**Search among crystals that contain selenium for a target band gap**

Among 11 crystals that contain selenium, one with a band gap of 2.32 eV, within 0.09 eV, is sought. The band gap is calculated for one candidate after another with LDA (VWN) in FLEUR MaX-R8.1. Prior to these calculations, the structures had been relaxed with PBEsol.

The mean atomic mass of each candidate is already known and is listed below.

```
candidate,structure,mean atomic mass (u)
Sr2FeMoSe6,Fm-3m,80.09
CdCuAgSiSe4,I-4,78.47
Eu2TeSe,P4/mmm,127.62
NaLiSe,P4/nmm,36.30
CdSn2TeSe2,Imm2,105.90
Sr4TeSe3,Pm-3m,89.37
Zn4SeS3,P-43m,54.58
Hg4Te3Se,P3m1,158.02
NaInSe2,R-3m,73.94
MnMoSeS,P3m1,65.48
MgSe,zinc blende,51.64
```

Earlier results for crystals that contain selenium show that a higher mean atomic mass mostly goes with a smaller band gap. This is used to guide the choice. A band gap of 0.00 eV is obtained for the first candidate, Hg4Te3Se. As the value is too low, CdCuAgSiSe4 is calculated next, its mean atomic mass being lower at 78.47 u. The result is 0.15 eV. Too low a value is obtained, so the search moves to a lower mean atomic mass. For NaLiSe, with 36.30 u, the result is 2.35 eV. The crystal sought is thus found after three runs.